**A screen of crystals that contain magnesium for a chosen effective hole mass**

Among 8 crystals that contain magnesium, we look for an effective hole mass of 1.075 mₑ within 0.090 mₑ. Candidates are run one after another with LDA in VASP. Structural relaxation was done separately, with PBE.

From earlier calculations, the minimum direct gap of every candidate is already known:

```json
[
  {"candidate": "MgHfZnSe4 (C2/m)", "minimum direct gap (eV)": 1.00},
  {"candidate": "MgHfAl2O6 (R32)", "minimum direct gap (eV)": 3.57},
  {"candidate": "MgZnSe2 (P6_3mc)", "minimum direct gap (eV)": 1.35},
  {"candidate": "Li2MgSi2O6 (R-3)", "minimum direct gap (eV)": 3.70},
  {"candidate": "MgBe3O4 (P3m1)", "minimum direct gap (eV)": 4.58},
  {"candidate": "MgWO4 (I4_1/amd)", "minimum direct gap (eV)": 4.40},
  {"candidate": "Mg2SiSnN4 (I-4)", "minimum direct gap (eV)": 2.31},
  {"candidate": "Na4MgTe2Cl2 (I4/mmm)", "minimum direct gap (eV)": 1.25}
]
```

The choice is guided by earlier results for crystals that contain magnesium: where the minimum direct gap is larger, the effective hole mass is mostly larger as well. The first candidate is MgWO4, with an effective hole mass of 3.140 mₑ. With the result too high, we turn to Na4MgTe2Cl2, which has a smaller minimum direct gap (1.25 eV). Result: 0.526 mₑ. A linear estimate based on the last two results gives a minimum direct gap of about 1.91 eV. Of the remaining crystals, Mg2SiSnN4 is closest at 2.31 eV, and its result is 1.072 mₑ. The search is therefore over: this crystal meets 1.075 mₑ.